Finding the biaxial strain in the (0001) plane that gives WMo2 (CdI2 type) the wanted in-plane stress

The aim is to locate the biaxial strain in the (0001) plane for which WMo2 (CdI2 type) has an in-plane stress of 4.79 GPa, accurate to 0.50 GPa, and LAMMPS 22 Jul 2025 calculations at the EAM level serve this purpose. Because runs can be performed only at -1, -0.5, +0.5 and +1 %, the discussion that follows is confined to these settings.

The first run, at -1 %, gives -4.95 GPa. The result so far was too low, and since more stretching needs more tensile stress, the next run used +0.5 %, which gave 2.41 GPa. Linear estimation from the two most recent results places the target near +0.99 %. The closest setting on offer is +1 %, where the result is 4.80 GPa. The result is therefore close enough to the target, and the search concluded after three runs.